Searching among crystals of four elements for a chosen maximum instantaneous d-shell moment

Which of 14 crystals of four elements reaches a maximum instantaneous d-shell moment of 0.699 μB, within 0.100 μB? We compute candidates one by one using PBEsol+DMFT in w2dynamics. The structures come from an earlier relaxation with r2SCAN, a different method from the one used here. The calculations assume a paramagnet at 600 K.

Earlier calculations give the maximum lasting d-shell moment for each candidate, listed in the table below.

```
candidate,structure,max. lasting moment of a d shell (μB)
CuAuPdSn2,P3m1,0.006
LaTiAl2O6,P4/mmm,0.985
HfTi2AlN,Cmcm,0.118
Ba2FeBiO6,Fm-3m,3.322
KMnAgCl6,P312,3.237
NiPtSiGe,Pmn2_1,0.044
TiTaNbRu3,P4mm,0.146
Sr4WMoO8,Cmmm,1.746
Ti2VSiC4,P3m1,0.240
ZnCuGe2O6,R3,0.930
Sr2CuSO2,Immm,0.021
NiCuPd2Sn4,C2/m,0.065
Ta2V2CN,P3m1,0.187
ZnCd2Co6Si3,Cmmm,0.178
```

The choice follows a trend from earlier results: in crystals of four elements, the maximum lasting d-shell moment and maximum instantaneous d-shell moment mostly rise together, so a larger maximum lasting d-shell moment points to a larger maximum instantaneous d-shell moment.

The calculation for ZnCd2Co6Si3, our first pick, gives 1.325 μB. Above target, so a smaller maximum lasting d-shell moment is next: CuAuPdSn2 (0.006 μB) gives 0.675 μB. This crystal fits 0.699 μB, so the search closes after two runs.